Among 12 crystals of four elements, one with an effective hole mass of 2.1 mₑ to within 0.1 mₑ is sought. Candidates are calculated one after another, using LAK in VASP. Before these calculations, all structures were relaxed with PBEsol.

Earlier calculations give the following values of band gap for the candidates.

```
candidate    structure  band gap (eV)
ZrTiGe2O6         P4mm          1.967
AlGaInAs3         P3m1          1.009
Cs2Pt3Se2S2       Fmm2          1.741
AlIn2AsP2           Cm          2.026
TiSnPb2O6         P4mm          2.238
NaTi2BiO6         P4mm          3.034
ScAl2GaN4        P-42m          3.888
CaMoSnO6          P312          2.503
HfSi2GeO8        I-4m2          2.490
BiSbTe2Se           Cm          0.377
Ti2SnPb3O9          Cm          2.836
LiLu4InS8        F-43m          1.693
```

Among crystals of four elements, a larger band gap has in earlier results mostly gone with a larger effective hole mass, and the choice is made accordingly.

Starting with BiSbTe2Se, the calculated effective hole mass is 0.1 mₑ.

The result is too low. The next candidate therefore has a larger band gap: AlIn2AsP2, at 2.026 eV, which gives 0.3 mₑ.

This is below the target, so a crystal with a larger band gap is taken next: ScAl2GaN4, with a band gap of 3.888 eV. It gives 2.1 mₑ.

With this result the target of 2.1 mₑ is met within the tolerance, and the search among the crystals ends here.